Which of the crystals of space group P3m1 has the wanted band gap

Among 16 crystals of space group P3m1, I searched for one with a band gap of 1.21 eV, to within 0.06 eV, calculating candidates one by one with PBE0@PBE in GPAW 26.7.0. The crystal structures were relaxed beforehand with PBE+D3(BJ), not with the method used here.

The candidates and their mean atomic masses, which are already known:

\begin{tabular}{lr}
\hline
candidate & mean atomic mass (u) \\
\hline
Mo2TeSeS2 & 77.1 \\
GaIn3Te4 & 115.6 \\
Ga4In4Se5S3 & 76.8 \\
WSeS & 98.3 \\
Ga4SeS3 & 56.8 \\
Mo2SeS3 & 61.2 \\
Mo2TeSe2S & 84.9 \\
Ga2TeSe & 86.5 \\
LuAlO3 & 50.0 \\
Ga7InSe7S & 74.2 \\
WMoSeS3 & 75.8 \\
Al3Ga5S8 & 42.9 \\
HgPbI4 & 152.6 \\
WMo2S6 & 63.1 \\
GaInSe2 & 85.6 \\
AgAuBr2 & 116.2 \\
\hline
\end{tabular}

For crystals of space group P3m1, earlier results suggest that the band gap is mostly smaller when the mean atomic mass is higher. I pick the next candidate with this in mind. I start with Mo2TeSeS2, which gives 1.52 eV. The result is too high. Next is GaInSe2, whose mean atomic mass is higher at 85.6 u, and it gives 1.67 eV. GaInSe2 did not behave as the rule of thumb predicts and moved the value away from the target. I conclude that the mean atomic mass is not everything and continue. To bring the value down I go to a higher mean atomic mass: WSeS at 98.3 u gives 1.90 eV. With WSeS the value went the wrong way, contrary to the rule of thumb. The mean atomic mass alone does not decide it, and I go on. To bring the value down I go to a higher mean atomic mass: GaIn3Te4 at 115.6 u gives 1.25 eV. The result is close enough to 1.21 eV, which makes this the crystal I was after.